The task is to find the pressure at which MoSeS (R3m) has a minimum direct gap of 1.698 eV. A deviation of 0.005 eV is allowed. Each run is a calculation with PBE+D3(BJ), done in GPAW. Only the following settings can be computed: 0, 1, 2, 3 and 4 GPa.

The first setting is 0 GPa. The value there is 1.652 eV. The first run used a setting at one end of the range, and its value is too low. Only settings on one side remain. The next run uses 2 GPa. It gives 1.700 eV. The result lies within the tolerance. We are done after two runs.